Calculations with PBEsol in VASP are used to locate the pressure at which the isotopically pure lattice thermal conductivity at 300 K of SiC (zinc blende) equals 673 W/(m K) to within 7 W/(m K). Runs are available only at 0, 3, 6 and 9 GPa.

Run 1 at 0 GPa: 540 W/(m K). With the first run at an end of the range and its result too low, the remaining candidates lie on one side. 3 GPa is run next and gives 585 W/(m K).

A straight line through the last two runs reaches the target at about 8.9 GPa. The nearest available setting, 9 GPa, gives 676 W/(m K). This meets the target of 673 W/(m K) within the allowed deviation. No further runs are needed.